Locating a target minimum direct gap among crystals of three elements

Among 13 crystals of three elements, one with a minimum direct gap of 2.41 eV, within 0.10 eV, is sought. The minimum direct gap is calculated for one candidate after another with WC in ABINIT.

The table below lists the volume per atom of the candidates as known from earlier calculations.

| candidate | structure | volume per atom (Å³) |
|---|---|---|
| CsPbBr3 | cubic perovskite | 41.1 |
| KLiSe | P4/nmm | 24.0 |
| BaCdF4 | R-3m | 16.2 |
| LiInTe2 | P3m1 | 29.2 |
| RbScS2 | R-3m | 23.5 |
| RbMgF3 | cubic perovskite | 13.5 |
| BaTiO3 | R3m | 12.8 |
| PbTiO3 | Amm2 | 12.4 |
| AlInP2 | P3m1 | 22.8 |
| CsGeI3 | cubic perovskite | 40.7 |
| Ca2MgO3 | P-3m1 | 12.1 |
| Cs2PdBr6 | Fm-3m | 33.1 |
| TiSnO3 | cubic perovskite | 11.9 |

It is known from earlier results for crystals of three elements that the minimum direct gap is mostly smaller when the volume per atom is larger. The search is directed accordingly. Cs2PdBr6 is calculated first and yields 0.66 eV. The result falls short of the target, and a candidate with a smaller volume per atom is therefore chosen, namely RbScS2 (23.5 Å³). It yields 2.44 eV. The target is met by this crystal, so no further candidates are examined.